This search goes through 10 crystals that contain niobium to find one with a formation energy of -2.6478 eV/atom within 0.1000 eV/atom. Candidates are calculated one by one using SevenNet-l3i5 in SevenNet.

Each candidate comes with a known mean atomic mass, listed below.

\begin{tabular}{lrr}
\hline
candidate & structure & mean atomic mass (u) \\
\hline
Ti3NbO8 & P2/m & 30 \\
Na2TaNbO6 & Pmm2 & 42 \\
Sr3Zr2Nb2O12 & R-3m & 43 \\
Cs4NbTlBr12 & R-3m & 99 \\
YMg4NbO8 & I-4 & 29 \\
Hf2TiNbN4 & I-4m2 & 69 \\
Nb3Te4 & P6\_3/m & 113 \\
NbAl4Mo & F222 & 49 \\
YNbPb2O6 & P4/mmm & 69 \\
Nb2WCN2 & Imm2 & 68 \\
\hline
\end{tabular}

Among crystals that contain niobium, a higher mean atomic mass mostly goes with a higher formation energy, according to earlier results. That helps us decide which candidate to try. First we calculate Nb3Te4 and get -0.4727 eV/atom. That is too high, so we move to a crystal with a lower mean atomic mass: NbAl4Mo, at 49 u. It gives -0.3038 eV/atom. The result for NbAl4Mo breaks the rule of thumb, a reminder that the mean atomic mass is not the only factor. The search continues. Since the result is too high, the next candidate should have a lower mean atomic mass. We take YMg4NbO8 (29 u) and get -2.6418 eV/atom. Its value is close enough to -2.6478 eV/atom, which makes it the crystal we wanted. The search took three runs.